The goal is a density of 4.367 g/cm³ for Mg2Zn3O5 (Imm2), within 0.009 g/cm³. We look for the biaxial strain in the (010) plane that gives it. The runs use PBEsol in GPAW. Nothing between the listed points is computed. The available settings are 0, +1.2, +2.4 and +3.6 %.

The search begins at 0 %, which gives 4.552 g/cm³. Right now we are too high. From physics, stretching a crystal usually lowers its density. So the next run should use +1.2 %. That run gives 4.492 g/cm³. Draw a straight line through the last two runs. It hits the target at about +3.7 %. The nearest setting we can use is +3.6 %, and it gives 4.366 g/cm³. That result falls inside the tolerance. The search ends here, with three runs in total.

This table puts every run from the text in one place. It keeps the order in which they ran.

```
strain (%)  density (g/cm³)
0                     4.552
1.2                   4.492
3.6                   4.366
```